We look for a crystal with a mean nearest-neighbour distance of 1.9321 Å, within 0.0300 Å, among 14 crystals that contain silicon. Candidates are calculated one at a time with LDA, using SIESTA.

For each candidate, the mean atomic mass is already known and is given in the following table.

| candidate | structure | mean atomic mass (u) |
|---|---|---|
| PtSi | rock salt | 112 |
| Ta2MoSi6 | I4/mmm | 70 |
| Zr2TiVSi4 | Pmm2 | 49 |
| Ti3VSi8 | C222 | 35 |
| HfTiSi3Ge | C2 | 64 |
| SiO2 | rutile | 20 |
| ZrSi2O6 | C222 | 27 |
| Si4Ge3C | P-43m | 43 |
| Si3C5 | P-43m | 18 |
| Si2GeC2 | R3m | 31 |
| SiPbCO | P3m1 | 66 |
| NiRuSiGe | Pm | 65 |
| Si3Ge2SnN8 | C2/m | 33 |
| CoNi3RuSi10 | Imm2 | 41 |

For crystals that contain silicon, earlier results indicate that the mean nearest-neighbour distance is mostly larger where the mean atomic mass is higher. The choice of candidates follows this trend.

First, Ta2MoSi6 is calculated, giving 2.6203 Å.

That is too high. A candidate with a lower mean atomic mass is needed, so SiO2 (20 u) comes next and gives 1.7597 Å.

A straight line through the last two results puts the target at a mean atomic mass of about 30 u. Of the candidates left, Si2GeC2 comes nearest, at 31 u, and it gives 1.9541 Å.

The result lies within the tolerance, which makes this the crystal the search set out to find.